### Biaxial strain in the (001) plane as a route to a target volume per atom in TiO (C2/m)

Which biaxial strain in the (001) plane gives TiO (C2/m) a volume per atom of 10.671 Å³, within 0.030 Å³, is determined here by calculations with r2SCAN in VASP 6.6.1. Runs could be performed at -1, 0, +1 and +2 % and at no other settings.

At 0 %, the first run yields 10.749 Å³.

Here the value was too high, and stretching a crystal usually gives it more volume. The next setting chosen on that basis was -1 %, giving 10.608 Å³. For the neighbouring settings -1 % and 0 %, the results fall on either side of 10.671 Å³ and both lie outside the tolerance. -1 % is the closer, with 10.608 Å³. A straight line between the two results meets the target at about -0.6 %.